Here the task is to tune the biaxial strain in the (010) plane until the Fermi velocity of VNi2 (Immm) is 3.41 ×10⁵ m/s, within 0.02 ×10⁵ m/s. The runs are done with PBEsol in VASP. In this exercise, calculations are limited to -1.5, -0.75, 0, +0.75 and +1.5 %.

We start at −0.75 % and get 3.59 ×10⁵ m/s. We are above the target. To find out which direction helps, we run at −1.5 % as well, which gives 3.68 ×10⁵ m/s. From a straight line through the last two points, the target should lie near +0.75 %. The closest setting we can use is +0.75 %, and there the result is 3.42 ×10⁵ m/s. That meets the target of 3.41 ×10⁵ m/s within the tolerance, and the search ends.